The aim is to find the strain along [0001] under uniaxial stress at which GaIn2Sb3 (P3m1) has a density of 5.36 g/cm³, within 0.01 g/cm³. Each run is a PBE calculation in SIESTA 5.4.2. The available settings are -3, -2, -1 and 0 %, and runs at any other setting are not possible.

At -3 %, the result is 5.39 g/cm³. Stretching a crystal usually lowers its density. With the value too high, -1 % is the next setting, and it yields 5.33 g/cm³.

A linear estimate from the last two runs puts the target near -2.0 %. The next run is at -2 %, the closest setting available, and gives 5.36 g/cm³. That meets the target of 5.36 g/cm³. Search complete.